Which biaxial strain in the (001) plane gives CuSe (Cmcm) an in-plane stress of −3.548 GPa, within 0.300 GPa? This is found by calculation, with PBEsol in VASP. The choice is restricted to -1.6, -0.8, +0.8 and +1.6 %.

Starting at +1.6 %, the value comes out at 2.932 GPa. So far the result is too high. It is known that more stretching needs more tensile stress. The search therefore moves to −0.8 %, which gives −1.681 GPa.

A straight line through the last two runs reaches the target at about −1.77 %. The nearest available setting, −1.6 %, gives −3.483 GPa. The result is within the tolerance. The search is complete after three runs.